# Searching crystals of space group Ibam that contain carbon for a target lattice parameter a

This page records a search among 8 crystals of space group Ibam that contain carbon for a lattice parameter a of 7.51 Å (tolerance 0.01 Å). Calculations were done one by one with PBE in VASP 6.6.1. Known mean atomic mass of the candidates:

| candidate | mean atomic mass (u) |
|---|---|
| Lu2CoC4 | 65.27 |
| La2CrC4 | 53.98 |
| Tb2FeC4 | 60.25 |
| Ho2FeC4 | 61.96 |
| Y2MnC4 | 40.11 |
| Lu2FeC4 | 64.83 |
| Er2FeC4 | 62.63 |
| Er2MnC4 | 62.50 |

The choice follows a trend seen earlier among crystals of space group Ibam that contain carbon, where a higher mean atomic mass mostly goes with a smaller lattice parameter a. The first candidate is Ho2FeC4, and its lattice parameter a comes out as 7.45 Å. Too low. I moved to Tb2FeC4, whose mean atomic mass is lower at 60.25 u, and got 7.47 Å. Drawing a straight line through the last two results points to a mean atomic mass near 56.83 u. I ran La2CrC4, with 53.98 u, and got 7.82 Å. After three runs, the search ends without a match. Going by the results so far and the rule I used to pick candidates, the crystal I am after should have a mean atomic mass between 53.98 u and 60.25 u, but none of the untried candidates falls in that range. The closest I got was Tb2FeC4, at 7.47 Å.